Question: at which share of Te replaced by S does the volume per atom of ZnCd3Te4 (P-43m) reach 28.609 Å³, within 0.500 Å³? Calculations with Stillinger-Weber in LAMMPS are used to answer it. Only the following settings can be checked: 0, 25, 50, 75 and 100 %.

A first calculation at 0 % returns 32.518 Å³. Run one was made at the end of the range and returned too high a value. That leaves settings on one side only. 25 % comes next and gives 30.030 Å³.

Drawing a straight line through the last two results puts the target near 39 %. At 50 %, the nearest setting available, the result is 27.746 Å³. The search ends without a match. The target of 28.609 Å³ lies between the results for 25 % and 50 %, two neighbouring settings, but neither is within tolerance. The closest is 50 %, with 27.746 Å³. A straight line between the two results reaches the target at about 41 %.